# Volume per atom of Bi2O3 (P-3m1) as a function of pressure

The volume per atom of Bi2O3 (P-3m1) depends on the pressure. The setting at which it reaches 15.38 Å³, within 0.04 Å³, is located here by calculations with PBE+D4 in CP2K. The available settings are restricted to 0, 1.5, 3 and 4.5 GPa, and no intermediate values can be computed.

The initial run is made at 0 GPa. It gives 15.65 Å³. The next run uses 3 GPa and gives 15.27 Å³. This setting was chosen because the value so far was too high, and pressure lowers the volume per atom. A straight line through the last two runs reaches the target at about 2.1 GPa. The nearest available setting is 1.5 GPa, which gives 15.46 Å³. No available setting meets the tolerance. The results for 1.5 GPa and 3 GPa, which are neighbours, enclose the target of 15.38 Å³, and linear interpolation between them places it at about 2.1 GPa. The nearest result is that of 1.5 GPa, namely 15.46 Å³.